The question here is at which share of In replaced by Al the lattice parameter c of Mg5In2 (C2/m) reaches 7.27 Å, within 0.01 Å. We answer it with PBE calculations in VASP. Only a fixed set of settings is available for runs, namely 0, 25, 50, 75 and 100 %.

We start at 100 % and get 7.20 Å. The first run already used the setting at one end of the range, and the result came out too low. That leaves only the settings on one side, so the next run uses 75 %, which gives 7.27 Å. With that, the result is inside the tolerance and no further runs are needed.